The aim is to find the biaxial strain in the (001) plane that brings the density of W4Te3Se2S3 (Pm) to 8.4 g/cm³, to within 0.1 g/cm³. Calculations use r2SCAN+rVV10 in VASP. The available settings are -1.5, 0, +1.5 and +3 %, and runs are limited to these.

First, at +1.5 %: 8.1 g/cm³. The value so far is too low. Since stretching a crystal usually lowers its density, the next run uses 0 %, which gives 8.2 g/cm³.

That moved toward the target without reaching it. Further on, -1.5 % gives 8.4 g/cm³. That is close enough to the target of 8.4 g/cm³, and the search stops here.